## Finding a crystal with a given formation energy among crystals that contain aluminium

The question was which of 11 crystals that contain aluminium has a formation energy of -3.51 eV/atom, within 0.03 eV/atom. The formation energy was calculated with PBEsol in VASP, for one candidate at a time.

For each candidate the volume per atom was known beforehand from earlier calculations, as shown in the following table.

```
candidate,structure,volume per atom (Å³)
Al3In3AsP5,P3m1,23.2
AlGa5Sb4As2,Cm,26.6
ScAlGaIn3N6,Cm,13.7
AlPd,P2_13,14.3
Y2ScAlO6,R-3,11.2
Al4GaP5,Cm,20.4
YAlSe3,R-3c,22.3
Al7InP8,R3m,21.0
Al4GaInN6,P3m1,11.4
Al2Ga3InN6,P-4m2,11.7
Sr4AlGa3Si4H4,P3m1,18.2
```

The candidates were chosen with the help of earlier results for crystals that contain aluminium, in which a larger volume per atom mostly goes together with a higher formation energy.

1. The first candidate taken was Al4GaP5, and its formation energy came out as -0.54 eV/atom.
2. Too high a result was obtained, and the next candidate, Y2ScAlO6, was picked for its smaller volume per atom of 11.2 Å³. Its result is -3.51 eV/atom.

The target of -3.51 eV/atom is met within the tolerance, so this crystal is the one that was sought.